The question considered here is which of 14 crystals of two elements reaches a density of states near the Fermi level of 1.6 states/eV per atom to within 0.1 states/eV per atom. Calculations in PySCF with PBE address it, candidate by candidate. The crystal structures used in these calculations had previously been relaxed with r2SCAN. For all candidates, the mean atomic mass is known in advance and is given below.

```
candidate	mean atomic mass (u)
CuRh (Cmmm)	83
PtRu9 (P-6m2)	110
Ge3C (P6_3mc)	57
TiC (P6_3/mmc)	30
PdSb (NiAs type)	114
HgTe (rock salt)	164
Ta3As5 (P4/mmm)	115
HfW (CsCl type)	181
Ta3Si5 (P4/mmm)	85
SiSn (rock salt)	73
TiSb (P6_3/mmc)	85
HfW (P4/mmm)	181
Ag2O3 (Pn-3m)	53
SiC (Pmm2)	20
```

For crystals of two elements, previous results suggest that the mean atomic mass and the density of states near the Fermi level tend to rise together: those with a higher mean atomic mass mostly have a higher density of states near the Fermi level. This serves as a guide in the present search.

The search begins with TiSb, for which the calculation gives 1.4 states/eV per atom.

To raise the result, a candidate with a higher mean atomic mass is selected, namely PtRu9 (110 u). It yields 0.9 states/eV per atom.

With PtRu9, the result diverged from the target in spite of the rule of thumb, which suggests that more than the mean atomic mass is involved. Since the result falls short of the target, the next candidate is chosen with a higher mean atomic mass. This is HfW (CsCl type), with a mean atomic mass of 181 u, and its calculation yields 1.6 states/eV per atom.

This crystal is therefore the one that was sought, and the search ends after three runs.